Among 8 crystals with the rock-salt structure, the aim is a density of 11.28 g/cm³ within 0.30 g/cm³. Candidates are calculated one after another with PBE in VASP. The following table lists the known mean atomic mass of every candidate.

```
candidate	mean atomic mass (u)
TlH	103
CoW	121
VBe	30
TaBe	95
CaSe	60
SiN	21
SiF	24
NbI	110
```

For crystals with the rock-salt structure, earlier results point to a trend: a higher mean atomic mass mostly comes with a higher density. The choice of candidates follows it.

1. First comes VBe, whose density comes out as 4.27 g/cm³.
2. Since the result is too low, the next candidate has a higher mean atomic mass. TaBe, with 95 u, gives 11.38 g/cm³.

This is the crystal that was looked for, and the search ends here.